**A search among films with (11-20) faces that contain germanium for a crystal with a given electron affinity**

Which of 11 films with (11-20) faces that contain germanium has an electron affinity of 2.79 eV, within 0.09 eV? We answer this by calculating one candidate at a time with PBE in Quantum ESPRESSO.

The following table gives, for each candidate, the band gap as found in earlier calculations.

| candidate | crystal structure | film | band gap (eV) |
|---|---|---|---|
| Ge2SnTeSe2(11-20) | P3m1 | 4.2 Å | 1.03 |
| SrMoGeO6(11-20) | P312 | 7.7 Å | 1.47 |
| Ge(11-20) | P6_3/mmc | 4.1 Å, H-capped | 2.65 |
| GePb2C(11-20) | R3m | 4.1 Å | 0.47 |
| Ge3Sn(11-20) | R3m | 8.5 Å, H-capped | 0.65 |
| BeGeAsP(11-20) | R3m | 7.6 Å | 0.35 |
| RbKGeF6(11-20) | P3m1 | 11.7 Å | 5.31 |
| Ge2PbTe3(11-20) | – | 13 Å, Pb at the surface | 0.50 |
| SiGeSn2(11-20) | P3m1 | 6.4 Å, H-capped | 1.52 |
| ZnGeN2(11-20) | R3m | 9.7 Å | 0.30 |
| GeSn4Te4Se(11-20) | R3m | 4.4 Å | 0.81 |

The choice is guided by earlier results for films with (11-20) faces that contain germanium. In those, crystals with a larger band gap mostly show a smaller electron affinity.

Run 1: Ge2SnTeSe2(11-20), which gives 3.87 eV. Since we are above the target, we move to a larger band gap. Ge(11-20), at 2.65 eV, gives 2.74 eV. That meets the target of 2.79 eV, so the search stops with this crystal.